Calculations with PET-OMat-S+D3(BJ), performed in UPET, are used to determine the biaxial strain in the (0001) plane at which GaIn5As5P (P3m1) attains a strain normal to the plane of -0.484 %, within 0.090 %. Runs are restricted to the settings -1.5, -0.75, +0.75 and +1.5 %.

A first calculation at -0.75 % gives a value of 0.446 %. At this stage the result was too high. It is known that a crystal that is stretched in a plane usually gets thinner across it. Accordingly, the search moved to +1.5 %, where the calculated value was -0.838 %. Drawing a straight line through the two latest results gives about +0.88 % for the target. The run is made at +0.75 %, the nearest available setting, and yields -0.423 %. This result lies within the tolerance, and the search ended.

The following table gives all runs in order of execution.

```
strain (%)  normal strain (%)
-0.75                   0.446
1.5                    -0.838
0.75                   -0.423
```